### Dependence of the lattice parameter c of NaBiS2 (I4_1/amd) on share of S replaced by O

The share of S replaced by O required for the lattice parameter c of NaBiS2 (I4_1/amd) to reach 10.174 Å, within a tolerance of 0.070 Å, is located by a series of r2SCAN runs in VASP 6.6.1. The accessible settings were limited to 0, 25, 50 and 100 %, and no intermediate values were considered.

The search is started at 50 %, where 10.591 Å is obtained. As this value lies above the target and the direction of change is not yet known, a second run is performed at 100 %, giving 10.212 Å. This result is within the tolerance, so the search was concluded.